Log: effective hole mass of Al3Ga2InAs6 (Cm) as a function of share of As replaced by P

I want to find the share of As replaced by P at which the effective hole mass of Al3Ga2InAs6 (Cm) reaches 0.232 mₑ, within 0.020 mₑ, using PBEsol calculations in VASP 6.6.1. For this, I am restricted to runs at 16.7, 66.7, 83.3 and 100 %.

First setting tried: 66.7 %. Result: 0.273 mₑ. The value is above the target. To find out which way to move, I ran 100 %, which gives 0.341 mₑ. Further from the target than before. On the other side, 16.7 % gives 0.197 mₑ. I have to stop without a match. The target of 0.232 mₑ falls between the results for 16.7 % and 66.7 %, and no setting lies between those two. Neither result is close enough. 16.7 % comes nearest, at 0.197 mₑ. Interpolating linearly, the target would be reached at about 40 %.